Screening of crystals that contain cobalt by mean nearest-neighbour distance

Candidates: 13 crystals that contain cobalt. Wanted: a mean nearest-neighbour distance of 1.9642 Å, tolerance 0.0100 Å. The mean nearest-neighbour distance is computed candidate by candidate with MACE-MPA-0 in MACE. Already available for all candidates: the mean atomic mass.

| candidate | mean atomic mass (u) |
|---|---|
| Al8Co4Ni2PtRh (I4/mmm) | 54 |
| CoIr (R-3m) | 126 |
| Co4B3 (C2/c) | 38 |
| Cr3Co3Bi2 (P-6m2) | 94 |
| V2CoAu (P4/mmm) | 89 |
| Fe4Co3Pd (Cmmm) | 63 |
| FeCo3Ni3Pt (P-4m2) | 75 |
| FeCo6 (R-3m) | 58 |
| Li4Co3MoP4 (Amm2) | 35 |
| CoNiCu3Pt (P3m1) | 84 |
| TiGaFeCo (F-43m) | 58 |
| CoNiSn2 (Pnnm) | 89 |
| Co3Pt2Mo5 (P4/mmm) | 105 |

Earlier results for crystals that contain cobalt show a trend. Those with a higher mean atomic mass mostly have a larger mean nearest-neighbour distance. This guides the choice of the next candidate.

First: CoNiSn2. Result: 2.5962 Å. Too high. So the next pick has a lower mean atomic mass. Co4B3, with 38 u, gives 1.9645 Å. This is the crystal the search was for. The search ends.